# Finding a crystal with a specified ionisation energy among films that contain sodium

Among 11 films that contain sodium, we seek one with an ionisation energy of 7.098 eV within 0.200 eV. The calculations use r2SCAN as implemented in VASP 6.6.1, one candidate at a time. For each candidate, the mean nearest-neighbour distance is known from previous calculations. These values are shown below.

| candidate | crystal structure | film | mean nearest-neighbour distance (Å) |
|---|---|---|---|
| Na3PN2O6(010) | Imm2 | 10.5 Å | 1.602 |
| RbNaF2(110) | P4/mmm | 13.2 Å | 2.473 |
| NaMgSb(001) | P4/nmm | 7.6 Å | 3.068 |
| Rb2NaCoF6(110) | Fm-3m | 6.1 Å | 2.114 |
| NaLaO2(11-20) | R-3m | 5.4 Å | 2.325 |
| NaS(11-20) | P6_3/mmc | 11.2 Å | 2.462 |
| NaMgF3(001) | Pnma | 5.3 Å | 1.985 |
| NaYS2(11-20) | R-3m | 4.0 Å | 2.608 |
| NaLaTe2(10-10) | R-3m | 6.6 Å | 3.058 |
| Na2SeO4(010) | Fddd | 5.2 Å | 1.848 |
| KNaTe(001) | Pnma | 13.9 Å | 3.190 |

Earlier results for films that contain sodium show that a larger mean nearest-neighbour distance mostly goes with a lower ionisation energy. This trend guides the choice of candidates. We start with RbNaF2(110), which gives 5.859 eV. The value lies below the target, so we move to a smaller mean nearest-neighbour distance. Rb2NaCoF6(110) has 2.114 Å and gives 6.268 eV. The result is too low. We therefore pick a crystal with a smaller mean nearest-neighbour distance: Na2SeO4(010), at 1.848 Å. It gives 7.231 eV. Na2SeO4(010) yields 7.231 eV, which meets the target. The search required three runs.